We seek a crystal with an ionisation energy of 8.13 eV, within 0.20 eV, among 14 films with (110) faces. Each candidate is calculated in turn with RPBE, using GPAW. All calculations start from structures that had been relaxed with PBE. For each candidate, earlier calculations provide the band gap. They are summarised below.

```
candidate      crystal structure                     film  band gap (eV)
SiGeO4(110)               C222_1                    5.1 Å           4.40
Mg5Zn2O7(110)                  –  10 Å, Zn at the surface           1.20
CsKF2(110)                P4/mmm                    8.8 Å           4.22
AlAs(110)            zinc blende                   16.2 Å           1.08
SiC(110)             zinc blende          9.3 Å, H-capped           2.10
SiSn(110)            zinc blende          8.6 Å, H-capped           1.32
ZrTiO4(110)               Pmc2_1                   10.8 Å           2.98
SnPbTe2(110)              P4/mmm                   13.0 Å           0.76
MgO(110)                       –  10 Å, Mg at the surface           2.11
ZnS(110)             zinc blende                    5.8 Å           2.57
SiCO4(110)                C222_1                   13.5 Å           3.13
HgSe(110)            zinc blende                   11.1 Å           0.40
BN(110)              zinc blende                    6.4 Å           2.27
NaAgO(110)          half-Heusler                    6.0 Å           0.50
```

Earlier results for films with (110) faces show that a larger band gap mostly goes with a higher ionisation energy. This trend guides the choice of candidates.

The search starts with BN(110), which gives 6.41 eV. This result is too low. A crystal with a larger band gap is taken next. This is CsKF2(110), with a band gap of 4.22 eV, and it gives 5.07 eV. For CsKF2(110), the value moved the wrong way. The band gap alone does not determine the result. Further candidates are examined. Since the result is too low, a candidate with a larger band gap is chosen. SiGeO4(110) has a band gap of 4.40 eV and gives 8.07 eV. This is the crystal that was looked for. No further candidate needs to be examined.